Calculations with PBE in VASP were used to establish the strain along [110] under uniaxial stress at which Al4SbAsP2 (P-42m) attained a minimum direct gap of 0.54 eV, with a tolerance of 0.02 eV. The grid of settings comprised -3.6, -2.4, -1.2 and 0 % only.

At -1.2 %, the initial calculation yielded 0.49 eV.

As the first result lay below the target and its dependence on the setting was not yet known, the next run was made at -2.4 %. This gave 0.38 eV.

The value had moved away from the target, so the search was reversed and continued at 0 %, giving 0.58 eV.

No available setting reproduced the target of 0.54 eV within the tolerance. It lay between the results for the neighbouring settings -1.2 % and 0 %. The better of these was 0 %, with 0.58 eV, and a straight line through both results crossed the target at approximately -0.5 %.

Each calculation reported in this section appears in the table below, in the order in which it was run.

```
strain (%)  minimum direct gap (eV)
-1.2                           0.49
-2.4                           0.38
0                              0.58
```